Using PBE in VASP, I look for the pressure at which Sr2Zr2Se5O (Amm2) reaches a density of 4.748 g/cm³, within 0.050 g/cm³. Runs are available at 0, 1.5, 3 and 4.5 GPa and at no other settings.

At 3 GPa, the result is 5.091 g/cm³. So far the result is too high. Because pressure raises the density, the next run used 0 GPa. It gives 4.658 g/cm³.

The target lies between the results at 0 GPa and 3 GPa, so I run 1.5 GPa, between them. It gives 4.906 g/cm³. Outcome: no suitable setting. 0 GPa and 1.5 GPa are neighbouring settings whose results enclose 4.748 g/cm³, but each misses the tolerance. Best of the two is 0 GPa (4.658 g/cm³). By linear interpolation the target would be met at about 0.5 GPa.

I summarise all of these runs in the following table, in the order made.

| pressure (GPa) | density (g/cm³) |
|---|---|
| 3 | 5.091 |
| 0 | 4.658 |
| 1.5 | 4.906 |